Calculations with r2SCAN in GPAW are performed on one candidate at a time to find which of 15 crystals of four elements has an effective electron mass of 0.44 mₑ, within 0.02 mₑ. The geometries used here had been obtained beforehand by relaxation with rev-vdW-DF2. For each candidate, the minimum direct gap obtained in earlier calculations is given in the table below.

```
candidate	structure	minimum direct gap (eV)
WMoSe2S2	P-6m2	1.207
Ge2BiSbSe5	P3m1	0.380
Mg2CdSnO4	Pm	1.093
SnPbSeS	Pm	1.183
Ge8Te2Se5S	Pm	0.817
Sn4Te2SeS	Pm	0.899
GeSnTeSe	Pmc2_1	0.688
ScGe2SbTe5	P3m1	0.353
AlB3PN3	Imm2	2.547
Pb4Te2SeS	Pm	0.664
AuBiNF	P3m1	0.995
CdGeSn2O4	Cm	0.788
CuBiNF	P3m1	0.833
AlB3As2N2	Pmm2	1.155
Pb8Te2Se5S	Pm	0.452
```

For crystals of four elements, it is known from earlier results that the effective electron mass is mostly larger where the minimum direct gap is larger. This relation served as a guide in the search.

Calculation of Mg2CdSnO4 as the first candidate yields 0.62 mₑ.

The value is too high, and GeSnTeSe, having a smaller minimum direct gap of 0.688 eV, is therefore examined. It gives 0.18 mₑ.

A straight-line estimate through the latest two results gives a minimum direct gap of about 0.927 eV. Of the candidates not yet calculated, Sn4Te2SeS lies nearest, at 0.899 eV, and yields 0.21 mₑ.

The value is too low, and AuBiNF, having a larger minimum direct gap of 0.995 eV, is therefore examined. It gives 0.44 mₑ.

The target of 0.44 mₑ is reached within the tolerance, and the search was completed after four runs with this crystal.